### Search over strain along [110] under uniaxial stress for the wanted transverse strain of HfTiN2 (P4/mmm)

For HfTiN2 (P4/mmm), we are looking for the strain along [110] under uniaxial stress that gives a transverse strain of 0.24 % within 0.02 %. Each run is a PBEsol calculation in VASP. Runs are only possible at -1.6, -0.8, +0.8 and +1.6 %.

First up is the run at -0.8 %, which gives 0.12 %. Our current value is too low, and a crystal that is stretched in one direction usually shrinks across it. That tells us which side to search, so the next setting was -1.6 %, giving 0.24 %. We are now within the tolerance of the target, so no further runs are needed. In total the search took two runs.